### Which of the crystals of three elements has the wanted elastic constant C44?

Which of 15 crystals of three elements has an elastic constant C44 of 41.0 GPa, within 3.0 GPa? We calculate the elastic constant C44 with SevenNet-0 in SevenNet, one candidate at a time.

Previous calculations supply the volume per atom for all candidates, which the table shows.

```
candidate  structure  volume per atom (Å³)
SrCaF4        P4/mmm                 15.40
TaRhRu2       P4/mmm                 14.87
Zr4HfS10        I4/m                 20.46
Ti2CN         P4/mmm                  9.85
K4HBr3        P4/mmm                 35.03
LiCuSi         P-62m                 13.84
Mg2SeS          R-3m                 19.41
TiNbC           P3m1                 13.70
MgPtO2          R-3m                 11.72
GePb4C3        P-43m                 22.55
AlCo2Ag        P-6m2                 13.36
Ca3GeS         Pm-3m                 29.17
Co3Ni3Ru2       P4mm                 11.54
HfCu2Si2      I4/mmm                 14.24
Hf2CoCu       P4/mmm                 16.16
```

For crystals of three elements, earlier results link a larger volume per atom to a lower elastic constant C44 in most cases. We let this steer the search. First we calculate HfCu2Si2, which gives an elastic constant C44 of 36.7 GPa. The result falls short, so we pick AlCo2Ag, whose volume per atom is smaller at 13.36 Å³. We obtain 47.6 GPa. We need a lower value, so we choose LiCuSi, with a larger volume per atom of 13.84 Å³. Its result is 35.0 GPa. We need a higher value, so we choose TiNbC, with a smaller volume per atom of 13.70 Å³. Its result is 41.8 GPa. With this crystal the search is complete after four runs, since it is the one we are looking for.